The change in volume per atom is to be calculated, candidate by candidate, for 14 oxygen-doped crystals until one matches 1.02 % within 0.10 %. All runs use PBEsol in VASP 6.6.1. Earlier calculations give the distance to the site's neighbours of each candidate:

```
candidate  crystal structure                                                              defect  mean distance to neighbours (Å)
GaAlP2                  P3m1                                           O-doped, cell of 36 atoms                             2.19
GaInN2                  P3m1                                           O-doped, cell of 36 atoms                             2.15
Hf3CN2                 P-3m1                                           O-doped, cell of 24 atoms                             2.32
Al3P2N                  C222                                           O-doped, cell of 24 atoms                             2.06
Ti2N                P4_2/mnm                                           O-doped, cell of 24 atoms                             2.07
HfTiC2                P4/mmm                                           O-doped, cell of 32 atoms                             2.29
Zr2HfCN2                P3m1                                           O-doped, cell of 24 atoms                             2.35
Nb2N                   P-31m                                           O-doped, cell of 27 atoms                             2.16
Sc4AlN5                 I4/m                                           O-doped, cell of 30 atoms                             2.26
BaSrI2F2              P2_1/m                                           O-doped, cell of 24 atoms                             2.65
TaNb3P4                   C2                                           O-doped, cell of 32 atoms                             2.43
WB2                 P6_3/mmc                                           O-doped, cell of 48 atoms                             1.78
Ta4W2CN5                  Pm                                           O-doped, cell of 24 atoms                             2.19
InAlN2                    Cm  O-doped, +1% biaxial strain in the (10-10) plane, cell of 32 atoms                             2.12
```

For oxygen-doped crystals, a smaller change in volume per atom has mostly been found together with a larger distance to the site's neighbours, and the selection relies on this.

Starting with O-doped Zr2HfCN2, we obtain a change in volume per atom of 0.11 %. This is too low, so a crystal with a smaller distance to the site's neighbours follows: O-doped GaInN2, with 2.15 Å. It gives 0.91 %. The last two results, joined by a straight line, point to a distance to the site's neighbours of roughly 2.12 Å. O-doped InAlN2, with 2.12 Å, is nearest among those left and returns 0.34 %. The rule of thumb fails for O-doped InAlN2, whose result moved away from the target. The distance to the site's neighbours alone does not decide the outcome. Since the value lies below the target, we choose O-doped Al3P2N, a crystal with a smaller distance to the site's neighbours (2.06 Å). It returns 0.46 %. From a straight line through the latest two points, the target corresponds to a distance to the site's neighbours of about 1.78 Å. We calculate O-doped WB2 (1.78 Å), the closest match, and obtain 1.01 %. This crystal meets the target of 1.02 % within the tolerance, so the search stops here.